Among 10 crystals of four elements, the task is to find one with a shear modulus of 40.3 GPa, within 2.0 GPa. Candidates were run with MACE-MPA-0 in MACE 0.3.16, one by one.

The volume per atom of each candidate is known from earlier calculations and listed below.

```
candidate   structure  volume per atom (Å³)
BaSrRuO4         I4mm                  15.0
K2Si2Pb2O7        P-3                  17.4
KMg2InS4        I-42m                  25.9
CoNiWSi6         P3m1                  13.9
HfTiTa2Si8         Cm                  14.9
Al3NiCuRu        P3m1                  12.9
TaReTe2S2        Imm2                  23.3
YTlSeS            R3m                  28.3
Ba2ScBiO6       Fm-3m                  15.3
CaZnCu4O6        Pmm2                  11.6
```

Earlier results for crystals of four elements show that those with a larger volume per atom mostly have a lower shear modulus. This guides the choice of the next candidate. The search begins with YTlSeS, which gives 21.7 GPa. The result lies below the target. We therefore moved to a smaller volume per atom and tried KMg2InS4 (25.9 Å³), which gives 11.4 GPa. The result for KMg2InS4 moved away from the target, against the rule of thumb, so the volume per atom is not all that matters. The search continues. Since the value is too low, the next candidate should have a smaller volume per atom. That is TaReTe2S2, at 23.3 Å³, and it yields 24.3 GPa. Since the value is too low, the next candidate should have a smaller volume per atom. That is K2Si2Pb2O7, at 17.4 Å³, and it yields 21.2 GPa. With K2Si2Pb2O7 the value went the wrong way, contrary to the rule of thumb. Clearly the volume per atom does not decide everything, and the search goes on. Since the value is too low, the next candidate should have a smaller volume per atom. That is CoNiWSi6, at 13.9 Å³, and it yields 41.6 GPa. That matches the target of 40.3 GPa, and the search ends with this crystal.